### Screening sheets that contain boron by in-plane Young's modulus

Here we search among 15 sheets that contain boron for one with an in-plane Young's modulus of 138 N/m, within 5 N/m. Each candidate is calculated in turn with PBEsol in VASP 6.6.1. The following table summarises what earlier calculations tell us about the mean nearest-neighbour distance of each candidate.

```
candidate  mean nearest-neighbour distance (Å)
AlB2N3                                   1.516
B3PN2                                    1.537
AlB3N4                                   1.497
BP                                       1.848
AlBSb2                                   2.256
B6P5N                                    1.703
AlBAs2                                   2.055
B3P2N                                    1.592
Al2BN3                                   1.578
AlB3P4                                   1.914
AlBN2                                    1.535
Al3BP4                                   2.057
AlBP2                                    1.963
BAs                                      1.946
Al3BN4                                   1.619
```

Within sheets that contain boron, earlier results show the mean nearest-neighbour distances and in-plane Young's moduli mostly moving in opposite directions, with a larger mean nearest-neighbour distance usually meaning a lower in-plane Young's modulus. This is what guides our choice.

1. We start with B3PN2, which gives 209 N/m.
2. The value is too high. AlB3P4 has a larger mean nearest-neighbour distance, namely 1.914 Å, so it comes next, giving 100 N/m.
3. A linear estimate from the last two results places the target near a mean nearest-neighbour distance of 1.783 Å. The closest remaining candidate is BP, at 1.848 Å, which gives 136 N/m.

So this is the crystal in question, and no further candidates need to be checked.